**Finding the share of K replaced by Rb that gives KI (rock salt) a target Poisson's ratio**

We determine the share of K replaced by Rb at which the Poisson's ratio of KI (rock salt) reaches 0.288 within 0.001, using PBEsol calculations in VASP. Within this study, simulations are restricted to 0, 25, 75 and 100 %.

A first calculation at 100 % returns 0.294. Here the first setting, taken from one end of the range, gave too high a result. Consequently, the search moves to 75 %, which gives 0.293. Since the previous step did not go far enough, 25 % is tried and returns 0.288. This lies within the tolerance of the target, so the search ends after three runs.